I want the biaxial strain in the plane normal to [001] at which the volume per atom of KTaO3 (cubic perovskite) reaches 12.36 Å³, within 0.04 Å³. I calculate it with r2SCAN in the unnamed code. The available settings are -1.65, -1.16, 0 and +3.15 %, and nothing in between.

I begin with -1.16 % and get 12.46 Å³. I need to correct a value that is too high. Given that stretching a crystal usually gives it more volume, the setting to try is -1.65 %. It yields 12.36 Å³. That meets the target of 12.36 Å³, and I end the search.